We search 8 crystals that contain tantalum for a shear modulus of 158.1 GPa, with a tolerance of 6.0 GPa, calculating one candidate at a time with r2SCAN in the unnamed plane-wave code. The following table gives the volume per atom for each candidate, as found in earlier calculations.

```
candidate	structure	volume per atom (Å³)
Ta3AlRu2	P4/mmm	16.233
TaC	zinc blende	13.932
TaW2Mo	P4/mmm	16.259
Zr3Ta5N8	Amm2	11.074
TiTaAlMo	P4mm	16.373
ZrHf2TaN4	I-4m2	11.435
TaN	I4_1md	10.774
Ta3NbC4	I4/mmm	11.143
```

In earlier results for crystals that contain tantalum, crystals with a larger volume per atom have usually had a lower shear modulus. The search makes use of this trend. The search begins with Zr3Ta5N8, for which the result is 190.0 GPa. The value lies above the target, and the next choice is therefore ZrHf2TaN4, with a larger volume per atom of 11.435 Å³. Its result is 158.3 GPa. The target of 158.1 GPa is met within the tolerance, so this is the crystal we wanted.